Among 14 indium vacancies, the search looks for a defect formation energy of 6.4 eV, within 0.3 eV. Each candidate receives its own calculation with SevenNet-l3i5+D3(BJ) in SevenNet.

The table below lists the maximum shift of a host atom for each candidate, taken from earlier calculations.

| candidate | crystal structure | defect | max. shift of a host atom (Å) |
|---|---|---|---|
| Ga4In2SbAs5 | P3m1 | In vacancy (next to 4 As), cell of 35 atoms | 0.48 |
| Al2InN3 | Cm | In vacancy (site 2 of 2), cell of 35 atoms | 0.26 |
| GaInSbAs | R3m | In vacancy, cell of 27 atoms | 0.40 |
| InHO2 | Pmn2_1 | In vacancy, cell of 31 atoms | 0.43 |
| YScInN3 | Pmmm | In vacancy (site 2 of 2), cell of 23 atoms | 0.14 |
| InSb | zinc blende | In vacancy, cell of 31 atoms | 0.45 |
| AlInO3 | R3c | In vacancy, cell of 39 atoms | 0.14 |
| AlGaIn3N5 | R3m | In vacancy (site 2 of 3), cell of 29 atoms | 0.14 |
| In6Se5S | Cm | In vacancy (site 2 of 6), cell of 35 atoms | 1.41 |
| AlIn2N3 | P3m1 | In vacancy (site 2 of 4), cell of 35 atoms | 0.12 |
| AlGaIn2O6 | Cm | In vacancy (6-fold site), cell of 29 atoms | 0.37 |
| AlIn5N6 | P3m1 | In vacancy (site 2 of 5), cell of 35 atoms | 0.24 |
| GaInSe2 | P-6m2 | In vacancy, cell of 31 atoms | 1.34 |
| AlInAsP | Pmm2 | In vacancy, cell of 31 atoms | 0.45 |

For indium vacancies, earlier results link a larger maximum shift of a host atom to a lower defect formation energy in most cases. The choice of the next candidate follows this trend.

Starting with the In vacancy in AlInAsP, the search obtains 2.5 eV. The value is too low, so the In vacancy in AlIn2N3, with a smaller maximum shift of a host atom of 0.12 Å, comes next and gives 6.9 eV. That is too high, so the next candidate has a larger maximum shift of a host atom: the In vacancy in AlIn5N6, with a maximum shift of a host atom of 0.24 Å. It gives 6.8 eV. Since the value lies above the target, the search picks the In vacancy in Al2InN3, whose maximum shift of a host atom of 0.26 Å is larger. It gives 6.4 eV. This matches the target of 6.4 eV, and the search ends after four runs.